Effect of strain along [001] under uniaxial stress on the density of NbCoCu (Imma)

Calculations with PBEsol in VASP 6.6.1 were run to find the strain along [001] under uniaxial stress that brings the density of NbCoCu (Imma) to 9.384 g/cm³, within 0.006 g/cm³. Calculations can only be run at -2.4, -1.2, 0, +1.2 and +2.4 %.

With the first setting, 0 %, the value is 9.359 g/cm³. It is known that stretching a crystal usually lowers its density. As the current value is too low, the next setting is -2.4 %, and it gives 9.412 g/cm³. Drawing a straight line through the last two results puts the target near -1.1 %, so the next run is at -1.2 %. It gives 9.388 g/cm³. Since the result falls within the tolerance of the target, the search ends.